Finding the biaxial strain in the (0001) plane that gives KLiNb2O6 (R3m) the effective electron mass we want

Here we're looking for the biaxial strain in the (0001) plane that gives KLiNb2O6 (R3m) an effective electron mass of 1.93 mₑ, within 0.01 mₑ. The calculations are done with r2SCAN in the unnamed code. Keep in mind that the choices are -1.6, -0.8, 0, +0.8 and +1.6 %. We can't do a run at any other setting.

Starting at +0.8 %, we get 1.89 mₑ.

The value is below the target, but one run doesn't tell us which way to move. At 0 % we get 1.93 mₑ.

So we're within the tolerance, and that ends the search.